Target for this series: a band gap of 2.633 eV for CsLuTi2O6 (Amm2), within 0.010 eV, by adjusting the pressure. Calculations are done with r2SCAN in GPAW. Calculations could be carried out only at the following settings: 0, 1.5, 3, 4.5 and 6 GPa.

A first calculation was made at 0 GPa. It gave 2.861 eV.

Because the first run was made at the extreme setting and its result was too high, the search can proceed in one direction only. The run at 1.5 GPa followed and gave 2.789 eV.

A straight line through the last two runs reaches the target at about 4.8 GPa. The nearest available setting, 4.5 GPa, gave 2.681 eV.

A linear estimate from the last two results places the target near 5.8 GPa. The run at 6 GPa, the closest setting available, gave 2.633 eV.

The target is thus met within the tolerance, and the search concludes.